Using PBEsol in VASP, I search for the biaxial strain in the (010) plane that gives HfTiO4 (Pmn2_1) a density of 4.533 g/cm³, with a tolerance of 0.010 g/cm³. Only the following settings can be used for a run: -3.6, -2.4, -1.2 and 0 %.

I start at 0 %, which gives 4.338 g/cm³.

At this point the result was too low. It is known that stretching a crystal usually lowers its density, so the next run used -2.4 % and gave 4.471 g/cm³.

A straight line through the last two runs reaches the target at about -3.5 %. The nearest available setting is -3.6 %, which gives 4.538 g/cm³.

The search is complete after three runs, as the result falls within the tolerance.

I collect all of the runs in the following table, in the order in which they were made.

```
strain (%)	density (g/cm³)
0	4.338
-2.4	4.471
-3.6	4.538
```